This entry looks for a density of 8.024 g/cm³, to within 0.200 g/cm³, among 11 crystals of space group Fm-3m that contain selenium, calculating one candidate at a time with PBE in VASP. For guidance, the table gives the known mean atomic mass of every candidate.

```
candidate   mean atomic mass (u)
Ca7Se                      44.94
ZnSe3                      75.57
Ca2SiSe6                   64.67
MoSe3                      83.22
Si2SnSe6                   72.08
GaSe3                      76.66
ZnSe7                      77.27
BiSe3                     111.47
TiGeSn2Se6                 83.17
K6SiSe                     42.71
SeBr2Cl6                   50.16
```

Previous data on crystals of space group Fm-3m that contain selenium link a higher mean atomic mass to a higher density in most cases, and that steers which candidate comes next.

A first calculation on ZnSe7 returns 6.206 g/cm³.

Below target, so the next pick is MoSe3, whose mean atomic mass, 83.22 u, is higher. Result: 7.910 g/cm³.

Close enough to 8.024 g/cm³. This crystal is the one, found after two runs.